Which biaxial strain in the (001) plane gives YNi2Si2 (I4/mmm) a density of 5.869 g/cm³, within 0.009 g/cm³? Calculations with PBEsol in VASP 6.6.1 settle this. We can run the calculations only at 0, +0.75, +1.5 and +2.25 %.

We start at +0.75 % and get 5.938 g/cm³. With the value too high, we turn to +2.25 %, because stretching a crystal usually lowers its density. This run gives 5.843 g/cm³.

A straight line through the last two runs reaches the target at about +1.84 %. The nearest available setting is +1.5 %, which gives 5.890 g/cm³. No setting reaches 5.869 g/cm³ within the tolerance. The target lies between the results for +1.5 % and +2.25 %, but neither comes close enough. The closest is +1.5 %, with 5.890 g/cm³. A straight line between the two results reaches 5.869 g/cm³ at about +1.84 %.